## Target mean nearest-neighbour distance of TiRuO4 (Cmmm) and the corresponding biaxial strain in the (100) plane

For TiRuO4 (Cmmm), the biaxial strain in the (100) plane that brings the mean nearest-neighbour distance to 1.964 Å within 0.003 Å was sought through calculations with PET-OMat-S in UPET. Only the values -3, -1.5, 0, +1.5 and +3 % can be sampled in the calculations.

The calculation at 0 %, the first of the series, gave 1.983 Å. Because stretching a crystal usually moves its atoms apart, a value that is too high indicates on which side the next setting should lie. Accordingly, −1.5 % was tried, with a result of 1.964 Å. The target of 1.964 Å was thus met within the tolerance, and no further runs were made.